# Matching of a target maximum zone-centre phonon frequency without LO shift within a set of crystals of space group P3m1

Calculations with rev-vdW-DF2 in VASP are used to find, among 11 crystals of space group P3m1, a crystal whose maximum zone-centre phonon frequency without LO shift equals 152 cm⁻¹ to within 20 cm⁻¹. Only one candidate is calculated at a time.

The table below summarizes the mean atomic mass of each candidate, which does not need to be calculated.

| candidate | mean atomic mass (u) |
|---|---|
| Ag2PbBiI | 151.76 |
| ZrSeS | 67.42 |
| ZrSO | 46.43 |
| AlGePS | 40.66 |
| TiSeS | 52.97 |
| AlBAsN | 31.68 |
| GaInN2 | 53.14 |
| Ga2TeSe | 86.50 |
| BaSnCO | 71.01 |
| Ge3Te2Se | 92.01 |
| CdPb2Br6 | 111.80 |

Candidates were chosen with reference to earlier results for crystals of space group P3m1, which show that a higher mean atomic mass mostly goes with a lower maximum zone-centre phonon frequency without LO shift. The search is started with Ge3Te2Se, which gives 182 cm⁻¹. Since the value is too high, the search moves to a higher mean atomic mass. For CdPb2Br6, with 111.80 u, 156 cm⁻¹ is obtained. As this value lies within the tolerance of the target, the search among the crystals was concluded with this candidate.